The target was a transverse strain of 0.666 %, within 0.070 %, for AlGa3O6 (Cm), to be reached by choosing the strain along [001] under uniaxial stress. The calculations were done with LDA in CP2K. The settings open to the runs were limited to -2, -1, +1 and +2 %.

The search began at +2 %, which gave -0.719 %. The last value was too low. The next setting, -1 %, was taken from the side indicated by the fact that a crystal that is stretched in one direction usually shrinks across it, and the run gave 0.341 %. A straight line through the last two runs reached the target at about -1.9 %. The nearest available setting was -2 %, which gave 0.679 %. The result matched the target of 0.666 % within the tolerance, and no further runs were made.